The biaxial strain in the (100) plane that gives Sb2O5 (P2_1/c) a chosen mean nearest-neighbour distance

At what biaxial strain in the (100) plane does the mean nearest-neighbour distance of Sb2O5 (P2_1/c) come to 1.952 Å, within a tolerance of 0.001 Å? Calculations with r2SCAN in the unnamed plane-wave code are used to find out. Calculations for this entry are available only at -1.6, -0.8, 0, +0.8 and +1.6 %.

The first run, at 0 %, gives 1.939 Å.

So far the result is too low. It is known that stretching a crystal usually moves its atoms apart, so +1.6 % is the natural next step, and it gives 1.952 Å.

The result lies within the allowed deviation from the target, so the search ends after two runs.